The aim is to identify, among 15 crystals of three elements, a crystal with a transverse speed of sound of 2.14 km/s within 0.10 km/s, calculating the transverse speed of sound of one candidate after another with MACE-MPA-0 in MACE.

The table below lists the volume per atom for each candidate, taken from earlier calculations.

\begin{tabular}{lrr}
\hline
candidate & structure & volume per atom (Å³) \\
\hline
TaNb3C4 & Pm-3m & 11.4 \\
ThGeO4 & I4\_1/amd & 14.6 \\
Al2CoRu & P4mm & 12.7 \\
Al5CoPt & Cm & 14.5 \\
AlInSe3 & R-3c & 23.5 \\
TiNbO4 & R-3m & 10.2 \\
ZnAlPd & half-Heusler & 17.5 \\
Ca3MnO4 & Pm-3m & 13.5 \\
In6Sb5N & P31m & 31.4 \\
Si3GeSn & R3m & 23.8 \\
SiGeSn2 & P-4m2 & 27.8 \\
ZnFeCo2 & P4/mmm & 11.9 \\
PtIrSi & Pm & 14.4 \\
NiSbO3 & R3 & 12.2 \\
Ta2CuAu & Pmmm & 16.3 \\
\hline
\end{tabular}

Within crystals of three elements, previous results suggest that a larger volume per atom usually comes with a lower transverse speed of sound, so the volume per atom serves as a guide.

The calculation for Ca3MnO4, the first candidate, yields a transverse speed of sound of 4.57 km/s.

The value is too high, which points to a larger volume per atom. The next choice, SiGeSn2 at 27.8 Å³, yields 2.16 km/s.

This result lies within the tolerance, and the crystal is the one sought.